We want to find the pressure at which the mean nearest-neighbour distance of LuHfAlO5 (Amm2) comes to 1.9638 Å, to within 0.0009 Å, and use r2SCAN calculations in VASP for this purpose. It is worth keeping in mind that the runs are limited to a fixed set of settings, namely 0, 2, 4 and 6 GPa.

We start at 6 GPa and obtain 1.9578 Å. Our current result is too low. We know from physics that pressure usually brings the atoms closer together. This points to 2 GPa as the next setting, and the calculation gives 1.9703 Å.

A straight line through the last two runs reaches the target at about 4.1 GPa. The nearest setting available is 4 GPa, which gives 1.9639 Å. The result therefore meets the target of 1.9638 Å within the tolerance, and we end the search.